### Finding the pressure that gives CdPbTe2 (I4/mcm) the wanted lattice parameter c

For CdPbTe2 (I4/mcm), we search for the pressure that gives a lattice parameter c of 7.27 Å within 0.01 Å, calculating each setting with SevenNet-0 in SevenNet. Keep in mind that calculations are available only at 0, 1.5, 3 and 4.5 GPa, so the answer has to be one of these settings.

A first run at 0 GPa gives 7.51 Å. So far the result is too high. Recall that pressure usually shortens the lattice parameters. Following that, we try 3 GPa next and obtain 7.33 Å. A straight line through the last two runs reaches the target at about 4.0 GPa. The nearest available setting is 4.5 GPa, which gives 7.26 Å. That is within the tolerance, which ends the search after three runs.